The aim is to find the biaxial strain in the (001) plane that brings the minimum direct gap of AlGa3AsP3 (Cm) to 2.303 eV with a tolerance of 0.020 eV. Calculations are carried out at the GLLB-SC level in GPAW 26.7.0. The crystal structures had previously been relaxed with PBE. No settings other than 0, +0.8, +1.6 and +2.4 % were included in the calculations.

At +1.6 %, the first run returns 2.164 eV. This falls short of the target, and a single run does not indicate the direction of change, so a second run is performed at 0 %, giving 2.439 eV. A straight line through the last two runs reaches the target at approximately +0.79 %. The nearest available setting, +0.8 %, gives 2.310 eV. The target is reproduced within the tolerance, and the search terminates at this point.